**Selecting one of the crystals of space group P2/m by shear modulus**

The aim was to find, among 16 crystals of space group P2/m, one whose shear modulus is 134.0 GPa to within 4.0 GPa. I used PBEsol in VASP and calculated one candidate at a time.

The following table shows, for every candidate, the volume per atom known from earlier calculations.

| candidate | volume per atom (Å³) |
|---|---|
| YScAl2N4 | 10.5 |
| Al5Co | 14.4 |
| NbMo3 | 15.8 |
| ScAg2AsS4 | 18.3 |
| LaScO3 | 13.8 |
| Mg4ZrSnO8 | 11.3 |
| Y2ScGaN4 | 12.4 |
| Y2ScAlN4 | 12.1 |
| Y2AlInN4 | 12.4 |
| TaNbMo2 | 16.3 |
| CoNiSe4 | 16.9 |
| NaLaMg4P4 | 21.9 |
| Hf2SiGeO8 | 10.5 |
| PtSnTe4 | 26.9 |
| ScAlGa2N4 | 9.6 |
| MgZn4CdO6 | 10.3 |

I relied on a trend seen in earlier results for crystals of space group P2/m: where the volume per atom is larger, the shear modulus mostly falls.

The first candidate is Y2ScGaN4, and its shear modulus comes out as 99.7 GPa. Too low, so I looked for a smaller volume per atom and took ScAlGa2N4 (9.6 Å³). The result is 134.6 GPa. This crystal meets the target of 134.0 GPa, and I ended the search here.